Calculations with PBEsol, run in VASP 6.6.1, are made one candidate at a time to find which of 10 crystals that contain scandium reaches a density of 6.98 g/cm³, within 0.09 g/cm³.

For every candidate, the mean atomic mass is known in advance and given below.

| candidate | mean atomic mass (u) |
|---|---|
| ScSbSe3 (R3m) | 81 |
| YScO3 (Pnma) | 36 |
| ScInN2 (P-6m2) | 47 |
| YSc3In2N6 (C2/m) | 45 |
| ScTiGa2O6 (R3) | 33 |
| ScIr (CsCl type) | 119 |
| La2ScInO6 (R3) | 53 |
| YSc4BN6 (P3m1) | 30 |
| GdScIn (P6_3/mmc) | 106 |
| Sc4ZnCdO8 (F-43m) | 35 |

Within crystals that contain scandium, those with a higher mean atomic mass have mostly shown a higher density in earlier results, and this guides the search.

For ScTiGa2O6, the first candidate, the calculated density is 5.22 g/cm³. Too low. A higher mean atomic mass should help, so La2ScInO6 (53 u) comes next and yields 6.47 g/cm³. This is too low, so a crystal with a higher mean atomic mass is tried next: ScSbSe3, whose mean atomic mass is 81 u. It gives 5.46 g/cm³. Contrary to the rule of thumb, ScSbSe3 took the value further from the target. The mean atomic mass is clearly not all that counts, and the search continues. Since the value is too low, we turn to GdScIn, with a higher mean atomic mass of 106 u. The result is 6.96 g/cm³. This crystal meets the target within the tolerance, which ends the search after four runs.